Finding the share of Pt replaced by Pd that gives Pt4Si3Ge (Pm) the wanted lattice parameter c

We look for the share of Pt replaced by Pd that gives Pt4Si3Ge (Pm) a lattice parameter c of 6.036 Å, within 0.009 Å. Each run is a PET-OMat-S calculation in UPET 0.3.1. You can run the calculation at 0, 25, 50, 75 and 100 %, but at no other setting.

The first run is at 50 %. It gives 6.106 Å.

This is too high. One run does not show which way to go. So we make a second run at 75 %. It gives 6.136 Å.

That was the wrong direction. The next run is at 25 %, on the other side. It gives 6.052 Å.

Right direction, too small a step. We continue to 0 %. The result is 6.008 Å.

The search ends without a match. The results for 0 % and 25 % enclose 6.036 Å, but both miss the tolerance. We report 25 %, which gives 6.052 Å. A straight line between the two points gives roughly 16 %.